## Biaxial strain in the (0001) plane as a handle on the band gap of SiC3 (R3m)

Task: find the biaxial strain in the (0001) plane at which the band gap of SiC3 (R3m) reaches 1.645 eV, within 0.020 eV. Each trial is a PBE calculation in Quantum ESPRESSO 7.5. The crystal structures were relaxed beforehand with PBEsol, a different method from the one used for these values. For this exercise, the available settings are limited to -0.75, 0, +0.75 and +1.5 %.

We start at 0 % and obtain 1.429 eV.

This is too low, and a single run does not show which way to go, so a second run is made at +1.5 %. It gives 1.632 eV.

With this, the result is within the tolerance and we stop after two runs.